We want to find the pressure at which BiSbTe2O2 (Cmmm) has a lattice parameter a of 7.2714 Å, to within 0.0060 Å, using optB88-vdW calculations in CP2K. Calculations are available only at the following settings: 0, 1.5, 3, 4.5 and 6 GPa.

Starting at 0 GPa, the result is 7.3615 Å. With the result too high, we can rely on a simple physical fact: pressure usually shortens the lattice parameters. The setting that this suggests next is 3 GPa, and it gives 7.3012 Å. A straight line through the last two runs reaches the target at about 4.5 GPa. The nearest available setting is 4.5 GPa, which gives 7.2736 Å. This is within the tolerance, so the search ends here after three runs.

To summarise the procedure, the runs are set out below in the order in which they were carried out.

| pressure (GPa) | a (Å) |
|---|---|
| 0 | 7.3615 |
| 3 | 7.3012 |
| 4.5 | 7.2736 |